**Finding the biaxial strain in the (010) plane that gives HfSnO4 (P2_1/m) a chosen band gap**

The task is to find the biaxial strain in the (010) plane at which HfSnO4 (P2_1/m) has a band gap of 2.75 eV, within 0.01 eV, using PBEsol in Quantum ESPRESSO. The choice is limited to -1, -0.5, 0, +0.5 and +1 %, since runs are possible only there.

Starting at 0 %, the value is 2.70 eV. A second run is needed to find the direction, as the value is too low. At +1 % it gives 2.59 eV. Through the last two results, a straight line meets the target at about -0.45 %, so the next run is at -0.5 %. It gives 2.75 eV. The result is within the tolerance, and no further run is needed.